Sought is the biaxial strain in the (111) plane at which Sr (bcc) has a density of 2.66 g/cm³, within 0.01 g/cm³. Calculations with r2SCAN in GPAW are used. Results can be obtained at -1.5, -0.75, 0, +0.75 and +1.5 % and at no intermediate or additional settings.

At +1.5 %, a value of 2.56 g/cm³ is obtained.

It is known that stretching a crystal usually lowers its density. With the current value too low, 0 % was therefore chosen next, and 2.62 g/cm³ was obtained.

The linear estimate based on the last two runs is -1.00 %. Taking the nearest available setting, -0.75 %, yields 2.66 g/cm³.

Since the target is reached within the tolerance, the search is complete.